This entry searches 12 crystals that contain fluorine for one with a band gap of 2.74 eV, allowing 0.20 eV. I calculate candidates in turn with r2SCAN, using GPAW.

For each candidate, the table below lists the formation energy from earlier calculations.

```
candidate         formation energy (eV/atom)
Ag3SF2 (Immm)                        -0.8394
BaZnAsF (P4/nmm)                     -2.0979
NaAsF4 (R-3m)                        -2.2702
RbNaF2 (P4/mmm)                      -2.7338
BaMnSbF (P4/nmm)                     -2.0774
Na3GaF6 (Fm-3m)                      -2.9157
BaScGeF (P4/nmm)                     -2.0406
CaFeSbF (P4/nmm)                     -1.7673
In2CdF4 (I4/mmm)                     -1.9697
KBrF4 (I4/mcm)                       -1.7483
MgHF (P4/nmm)                        -1.9070
MnF2 (P4_2/mnm)                      -2.8333
```

For crystals that contain fluorine, those whose formation energy is higher have mostly had a band gap that is smaller, according to earlier results. That guides which candidate comes next.

I start with RbNaF2, which gives 5.52 eV. That is too high, so the next candidate should have a higher formation energy: In2CdF4, with -1.9697 eV/atom. It gives 2.68 eV. This is the crystal that was looked for, so the search ends here.